**Finding the pressure at which Nb3RuCN2 (I4mm) has the desired volume per atom**

At what pressure does the volume per atom of Nb3RuCN2 (I4mm) reach 11.617 Å³, within 0.010 Å³? This is determined by calculations with PBE in VASP. The runs are restricted to the settings 0, 2, 4 and 6 GPa. Intermediate values cannot be computed.

At 0 GPa, the first calculation yields 11.858 Å³. The value obtained is too high. Physically, pressure lowers the volume per atom. The search accordingly proceeds to 2 GPa, with a result of 11.773 Å³. By a linear estimate from the last two runs, the target lies near 5.7 GPa. The closest available setting, 6 GPa, gives 11.612 Å³. The target is 11.617 Å³, and this result falls within the tolerance. The search ends after three runs.

All runs described above are listed below in the order in which they were made.

\begin{tabular}{lr}
\hline
pressure (GPa) & volume per atom (Å³) \\
\hline
0 & 11.858 \\
2 & 11.773 \\
6 & 11.612 \\
\hline
\end{tabular}